### Which share of La replaced by Mg gives LaIn3 (Cu3Au type) the right lattice parameter a

Here we're looking for the share of La replaced by Mg that gives LaIn3 (Cu3Au type) a lattice parameter a of 6.63 Å, within 0.01 Å. The calculations are done with PBE in the unnamed plane-wave code. We can only run it at 0, 33.3, 66.7 and 100 %, so those are the settings to pick from.

First try: 33.3 %, which gives 6.69 Å. That's too high, and from one run we can't tell which way to go, so we try 66.7 %. It gives 6.63 Å. That lands inside the tolerance around the target of 6.63 Å, so we stop.